At which biaxial strain in the (0001) plane does the density of ZnIn5 (R32) reach 7.07 g/cm³, within 0.01 g/cm³? Calculations with r2SCAN in VASP 6.6.1 can answer this. Runs were possible at a fixed set of settings only. These were -0.5, 0, +0.5 and +1 %.

A first calculation at 0 % gives 7.15 g/cm³. The search tries +1 % next and gets 7.07 g/cm³. The reason for this choice is simple. The value was too high, and stretching a crystal usually lowers its density. Done. At +1 %, we get 7.07 g/cm³. In total, the search needed two runs.